HfPbO3 (cubic perovskite): search over pressure for a target mean nearest-neighbour distance

Goal: a mean nearest-neighbour distance of 2.232 Å (within 0.002 Å) for HfPbO3 (cubic perovskite), to be reached by adjusting the pressure. All runs used PBE in VASP 6.6.1. We could run the calculations at 0, 3, 6 and 12 GPa, and at no other settings.

Started at 0 GPa. Result: 2.244 Å.
Since the value was too high and pressure usually brings the atoms closer together, the setting was moved to 6 GPa. That run gave 2.220 Å.
From a straight line through the last two points, the target lay at about 3.0 GPa. At 3 GPa, the nearest available setting, the result was 2.232 Å.
The search ended here, since the result was inside the tolerance. Total: three runs.